## Search among crystals that contain lanthanum for a chosen minimum direct gap

The target is a minimum direct gap of 3.65 eV, with a tolerance of 0.03 eV. The candidates are 9 crystals that contain lanthanum. The minimum direct gap comes from PBE calculations in Quantum ESPRESSO, one crystal at a time.

Below is the mean nearest-neighbour distance for every candidate. These values were calculated earlier.

```
candidate   structure  mean nearest-neighbour distance (Å)
LaAl2BiO6      P4/mmm                                 2.06
BaLaGaO4         I4mm                                 2.18
LaScTa2O8          P2                                 1.99
KLaHf2O6         Amm2                                 2.20
La2GaInO6         R-3                                 2.10
La2YAl3O9       P-3m1                                 2.04
La4MgHgSe8        I-4                                 2.86
KLaZr2O6       P4/mmm                                 2.24
Ba2LaNbO6       Fm-3m                                 2.26
```

For crystals that contain lanthanum, the minimum direct gap mostly falls as the mean nearest-neighbour distance rises. Earlier results show this. The choice of the next candidate follows it.

Starting with La2GaInO6 gives 3.21 eV. The value falls short. Moving to a smaller mean nearest-neighbour distance, the next candidate is La2YAl3O9 (2.04 Å). It gives 3.50 eV. Linear estimate from the last two results: mean nearest-neighbour distance of about 2.01 Å. Nearest remaining candidate: LaScTa2O8, at 1.99 Å. Result: 4.07 eV. This search ends with no crystal found. It used three runs. The wanted mean nearest-neighbour distance is expected between 1.99 Å and 2.04 Å, based on the results and the search rule. The candidates not yet computed all fall outside that range. The best result is 3.50 eV, obtained for La2YAl3O9.